Runs with PBE+D3(BJ) in VASP were used to locate the pressure at which the lattice parameter a of W3MoTe8 (Pm) equals 6.25 Å to within 0.01 Å. Calculations can only be done at 0, 2, 4 and 8 GPa.

The first run is at 0 GPa and gives 6.28 Å.
So far the value is too high. The next setting follows from the fact that pressure usually shortens the lattice parameters, which points to 2 GPa. Its result is 6.25 Å.
That is within the tolerance, so the search stops here.